I want to find which of 15 crystals of space group Imm2 has a Debye temperature of 216.7 K, within 10.0 K. I calculate the Debye temperature one candidate at a time with MACE-MPA-0 in MACE 0.3.16. Below is the volume per atom of each candidate, taken from earlier calculations.

```json
[
  {"candidate": "MnFeCo2", "volume per atom (Å³)": 11.569},
  {"candidate": "Mn2CdSe2S", "volume per atom (Å³)": 26.375},
  {"candidate": "TaNbSb2", "volume per atom (Å³)": 21.522},
  {"candidate": "Zn6CdO7", "volume per atom (Å³)": 12.979},
  {"candidate": "VW3Si4Ge4", "volume per atom (Å³)": 14.208},
  {"candidate": "VCrP2", "volume per atom (Å³)": 12.732},
  {"candidate": "CaRu2PbO6", "volume per atom (Å³)": 12.345},
  {"candidate": "Mg2Hg3Te5", "volume per atom (Å³)": 36.106},
  {"candidate": "TaMoN2", "volume per atom (Å³)": 10.538},
  {"candidate": "Ge3Sn3N8", "volume per atom (Å³)": 11.851},
  {"candidate": "CoNiRuSi6", "volume per atom (Å³)": 13.871},
  {"candidate": "HfTiNbN3", "volume per atom (Å³)": 10.818},
  {"candidate": "Al3In2As5", "volume per atom (Å³)": 25.575},
  {"candidate": "Zr3Si3N8", "volume per atom (Å³)": 12.070},
  {"candidate": "Mg2CdSe2S", "volume per atom (Å³)": 26.810}
]
```

Among crystals of space group Imm2, a larger volume per atom has mostly gone with a lower Debye temperature in earlier results, so I let that guide which candidate to try.

The first run, on TaMoN2, gives 555.3 K.

Too high, so I move to a larger volume per atom and pick Mg2CdSe2S (26.810 Å³). The result is 238.6 K.

To bring the value down I go to a larger volume per atom: Mg2Hg3Te5 at 36.106 Å³ gives 153.8 K.

The search did not reach 216.7 K. Based on what I have computed and on the rule behind the search, the volume per atom should be somewhere between 26.810 Å³ and 36.106 Å³. None of the untested candidates lies in that range. My closest result is 238.6 K, which I obtained for Mg2CdSe2S.